Using GFN1-xTB in tblite 0.8.0, we look for the strain along [001] under uniaxial stress that brings the mean nearest-neighbour distance of AlGa3As2P2 (Cm) to 2.428 Å, within 0.001 Å. Keep in mind, though, that runs are possible at -1.5, -0.75, 0, +0.75 and +1.5 % and nowhere in between.

Beginning at +1.5 %, the result is 2.430 Å. What we have so far is too high. Physics helps here: stretching a crystal usually moves its atoms apart. Following that, the next setting is +0.75 %, and it gives 2.427 Å. This lands close enough to 2.428 Å, so we are done after two runs.